Finding the pressure that gives ZrGeO4 (I4_1/a) its wanted volume per atom

At which pressure does the volume per atom of ZrGeO4 (I4_1/a) reach 9.580 Å³, within 0.030 Å³? Calculations with LDA in GPAW answer this. Only the settings 0, 5, 10 and 15 GPa are available for a run, and the search stays within them.

Starting at 0 GPa, we find 10.129 Å³.

So far the value is too high. We know that pressure lowers the volume per atom. This points to 5 GPa as the next setting, and it yields 9.930 Å³.

A linear estimate from the last two runs puts the target near 13.8 GPa. We run the nearest available setting, 15 GPa, and obtain 9.582 Å³.

With 9.582 Å³ at 15 GPa, the result lies close enough to 9.580 Å³, and the search ends after three runs.